# Searching crystals that contain copper for a chosen shear modulus

Among 12 crystals that contain copper, which has a shear modulus of 31.8 GPa? We accept a deviation of 1.0 GPa. The shear modulus comes from EAM calculations in LAMMPS 22 Jul 2025, one candidate at a time.

From earlier calculations, the candidates have these volumes per atom:

| candidate | structure | volume per atom (Å³) |
|---|---|---|
| CuPd3 | Pmmm | 14.13 |
| FeCoNiCu | Pmm2 | 11.42 |
| AlFeCu3Pd3 | P-4m2 | 13.69 |
| CoCu6Ag | P4/mmm | 12.62 |
| Co2CuAg | P3m1 | 13.04 |
| Cu3Au5 | I4/mmm | 14.63 |
| Cu3Pd | Cu3Au type | 12.67 |
| Cu6Au | R-3m | 12.83 |
| NiCu6Pt | P-6m2 | 11.66 |
| AlCuPt | half-Heusler | 15.33 |
| Co2NiCuPt2 | Pmm2 | 12.07 |
| AlCu2Ag | Pm | 14.68 |

Earlier results for crystals that contain copper link the two properties: a larger volume per atom usually means a lower shear modulus. We use this to choose. AlFeCu3Pd3 is tried first. Its shear modulus is 37.0 GPa. The value is too high. Next comes Cu3Au5, whose volume per atom is larger, at 14.63 Å³. It gives 43.9 GPa. With Cu3Au5, the value moved away from the target. So the volume per atom does not settle the result by itself. We keep searching. Since the value is too high, the next candidate has a larger volume per atom. That is AlCuPt, with 15.33 Å³. Its result is 7.2 GPa. With a straight line through the last two results, we expect the target near a volume per atom of 14.86 Å³. We take AlCu2Ag (14.68 Å³) and get 31.7 GPa. This crystal fits. No further candidate is needed.